Calculations with optB88-vdW, run in SIESTA, are used to find the strain along [100] under uniaxial stress that gives AlIn2Cu3O6 (C2/m) a band gap of 0.470 eV within 0.004 eV. Runs can be carried out at the following settings only: -1, 0, +1 and +2 %.

Starting at 0 %, the result is 0.531 eV. Too high. With one run only, the direction is unclear, and a second run at +2 % is made. It yields 0.472 eV. This is within the tolerance, and the search ends here.